Among 13 crystals that contain iron, we look for a net spin moment per atom of 1.88 μB within 0.06 μB, running revPBE calculations in GPAW 26.7.0 for one candidate at a time. These calculations start from structures that we relax beforehand with PBE. The candidates and their densities of states near the Fermi level, known from earlier calculations, appear in the table.

```
candidate,DOS within 0.2 eV of the Fermi level (states/eV per atom)
MnFeNi2 (P4/mmm),0.76
InFe2Co (P4/mmm),0.81
FeNi (P4/mmm),0.63
Sr2HfFeO6 (Fm-3m),0.38
Fe3CoB4 (Pm),0.68
FeCoNi2 (F-43m),1.11
AlFeNi2 (P4/mmm),0.80
FeCoB2 (Amm2),0.62
BiFeO3 (R3c),0.60
Fe2CoPd (P-6m2),1.22
AlFe2Co (P4/mmm),0.81
Mn3FeSi4 (R3),0.70
GaFe2Co (P4/mmm),0.72
```

Among crystals that contain iron, a higher density of states near the Fermi level mostly goes with a larger net spin moment per atom, according to earlier results. The search uses this to pick candidates.

1. The first candidate is Fe3CoB4, and its net spin moment per atom comes out at 0.44 μB.
2. To bring the value up, we take Fe2CoPd, a crystal with a higher density of states near the Fermi level of 1.22 states/eV per atom. The result is 1.82 μB.

This is the crystal in question, and the search ends after two runs.